## Searching among crystals that contain cadmium for a chosen band gap

Which of 15 crystals that contain cadmium has a band gap of 5.10 eV, within 0.20 eV? We answer this by calculating candidates one by one with PBEsol0 in PySCF. The crystal structures had been relaxed beforehand with PBEsol. The mean atomic mass of each candidate is already known and is listed below.

| candidate | structure | mean atomic mass (u) |
|---|---|---|
| Cd3HgTe2Se2 | P3m1 | 119 |
| Ga2CdTe4 | I-4 | 109 |
| KCdF3 | cubic perovskite | 42 |
| Cd4Te3Se | P-4m2 | 114 |
| Cd2AsCl | P3m1 | 84 |
| RbCdF3 | cubic perovskite | 51 |
| Al2CdTe4 | I-4 | 97 |
| Cd4TeS3 | P3m1 | 84 |
| ZnCd3S4 | P-4m2 | 66 |
| Cd3HgTe2SeS | P3m1 | 113 |
| AlGaCdTe4 | I-4 | 103 |
| CdTe | zinc blende | 120 |
| Cd2SeS | P6_3mc | 84 |
| Cd3HgS4 | P-4m2 | 83 |
| ZnCdSe2 | P3m1 | 84 |

In earlier results for crystals that contain cadmium, the mean atomic mass and the band gap mostly move in opposite directions, those with a higher mean atomic mass having a smaller band gap. We follow this trend in choosing. The first candidate is AlGaCdTe4, and its band gap comes out as 2.54 eV. This is too low, so we turn to a crystal with a lower mean atomic mass: ZnCd3S4, with 66 u. It gives 2.74 eV. The value lies below the target, so the next candidate should have a lower mean atomic mass. We choose KCdF3 (42 u) and obtain 5.16 eV. This is the crystal we wanted, and the search ended after three runs.